## The film height of TiSnS4 (single layer) as a function of biaxial strain in its plane, with a search for a target value

Using PW91 in SIESTA 5.4.2, I searched for the biaxial strain in its plane that gives TiSnS4 (single layer) a film height of 2.98 Å, within 0.01 Å. Runs were possible only at -2.4, -1.2, 0, +1.2 and +2.4 %, so the answer is limited to these settings.

The first run, at 0 %, gives 2.94 Å. Too low so far. Since a single run does not fix the direction, I run at +1.2 % as well and get 2.91 Å. A straight line through the last two runs reaches the target at about -1.6 %. The nearest available setting is -1.2 %, which gives 2.98 Å. That is close enough to the target of 2.98 Å, and the search ends here.